Calculations with r2SCAN in VASP are used to find at which share of Te replaced by Se the lattice parameter a of NaSc2AgTe4 (P4/mmm) equals 5.716 Å, within 0.020 Å. Calculations are available only at 0, 25, 50, 75 and 100 %.

A first run at 0 % yields 6.009 Å.

At the first setting, which lies at the edge of the range, the value was too high. The search continues on the only side left, with 25 %, and the result is 5.886 Å.

The last two runs, joined by a straight line, point to about 60 %. The nearest setting on offer is 50 %. It gives 5.715 Å.

This meets the target: at 50 % the value is 5.715 Å, close enough to 5.716 Å. The search took three runs.